Calculations with MACE at the MACE-MPA-0 level are applied to 14 crystals of space group Cmmm that contain iridium, one at a time, to find a crystal whose formation energy is -0.2450 eV/atom within 0.0500 eV/atom.

Previous calculations have established the volume per atom for each candidate, and the table that follows gathers these results.

```
candidate,volume per atom (Å³)
CuIr,13.66
CoPdIr2Si8,15.08
Ir3O8,11.43
IrRu3O8,10.99
YCo2Ir3,15.97
Cu3Ir,12.72
RhIrO4,11.04
Mn3Co2IrGe6,14.97
PdIr3Si8,15.81
YCoIr4,16.74
Al4CoIr,15.99
Al4CoPtIr2,13.42
Co2IrRuSi8,14.08
TiIrO4,11.09
```

Since earlier results for crystals of space group Cmmm that contain iridium show that those with a larger volume per atom mostly have a higher formation energy, the volume per atom of each candidate offered a guide to where its formation energy would lie. Calculated first, Co2IrRuSi8 has a formation energy of -0.4332 eV/atom. Since the target is undershot, the next candidate is CoPdIr2Si8, whose volume per atom is larger at 15.08 Å³, and it returns -0.4178 eV/atom. The value lies below the target, which points to a candidate whose volume per atom is larger. For PdIr3Si8, with 15.81 Å³, the result is -0.4327 eV/atom. That PdIr3Si8 moves the result away from the target shows the limits of the rule of thumb, since the volume per atom is not all that counts. Because the last value is too low, YCoIr4 is chosen next for its larger volume per atom of 16.74 Å³, yielding -0.2688 eV/atom. As this result meets the target within the tolerance, this crystal is the one being looked for, and the search was complete after four runs.